This search targets a density of 12.99 g/cm³, within 0.01 g/cm³, for WMoN2 (Pmm2), varying the strain along [001] under uniaxial stress. All runs use PBEsol in VASP 6.6.1. Calculations are available only at the following settings: -3.6, -2.4, -1.2 and 0 %.

A first calculation at -1.2 % gives 12.83 g/cm³.

It is known that stretching a crystal usually lowers its density. As the value was too low, the search moved to -3.6 %, and the result was 12.99 g/cm³. This is within the tolerance, and the search was stopped after two runs.